Among 11 crystals that contain gallium, we look for a band gap of 0.69 eV, within 0.05 eV. The band gap of each candidate is calculated in turn, with HSE03 in VASP. The crystal structures were relaxed beforehand with a different method, PBEsol. For every candidate we already know the mean atomic mass, as the following table shows.

```
candidate   structure  mean atomic mass (u)
Ga3Sb2P          Imm2                 80.61
Y2ScGaN4         P2/m                 43.56
AlGaInSb3        P3m1                 96.13
Ga2InN3        P6_3mc                 49.38
YGaInN3          C2/m                 52.58
GaInAs2         I-42d                 83.60
Sc2GaN3         P-6m2                 33.61
GaAlSb2            Cm                 85.06
GaInTe2        I4/mcm                109.94
AlGaIn2Sb4       P3m1                101.67
GaIn5As5P        P3m1                 87.45
```

Earlier results for crystals that contain gallium suggest a trend: a higher mean atomic mass usually comes with a smaller band gap. The choice of candidates follows this trend.

Our first calculation is for Y2ScGaN4, with a result of 1.33 eV. Too high. We therefore choose Ga3Sb2P, with a higher mean atomic mass of 80.61 u, and obtain 0.81 eV. From the last two results, a straight line suggests a mean atomic mass of roughly 89.16 u. Among the candidates still open, GaIn5As5P is closest with 87.45 u. It gives 0.31 eV. Fitting a straight line through the last two points, we aim for a mean atomic mass of about 82.25 u. That leads us to GaInAs2 (83.60 u), which gives 0.69 eV. This crystal is the one we were looking for, since its result lies within the tolerance of the target.